To find which of 13 crystals that contain zinc reaches a mean nearest-neighbour distance of 2.1387 Å within 0.0300 Å, the candidates are calculated one after another with UPET at the PET-OMat-S level. The mean atomic mass of every candidate is already known and is listed in the following table.

| candidate | mean atomic mass (u) |
|---|---|
| ZnCu2SiSe4 (I-4) | 67.06 |
| Mg3Zn2Cd3S8 (C2/m) | 49.84 |
| SrMgZnN2 (P2/c) | 41.06 |
| CeYZn2Cu2P4 (Pc) | 61.08 |
| Zn2CdHgTe4 (Cm) | 119.27 |
| Mn3ZnF8 (P-42m) | 31.85 |
| Zn2PbAsP (P4mm) | 88.77 |
| ZnO (P6_3/mmc) | 40.69 |
| ZnCd5SeS5 (P31m) | 72.23 |
| CaZnTe2 (R-3m) | 90.16 |
| GdZnSi (P-6m2) | 83.57 |
| ZnNiO2 (R-3m) | 39.02 |
| MgZn2CdS4 (Amm2) | 49.46 |

Among crystals that contain zinc, earlier results indicate that a higher mean atomic mass mostly goes together with a larger mean nearest-neighbour distance, which served as a guide in selecting the next candidate.

The first calculation, for Mn3ZnF8, returns 2.0975 Å. The value lies below the target, which points to a candidate whose mean atomic mass is higher. For ZnNiO2, with 39.02 u, the result is 2.1309 Å. As this result meets the target within the tolerance, this crystal is the one being looked for, and the search was complete after two runs.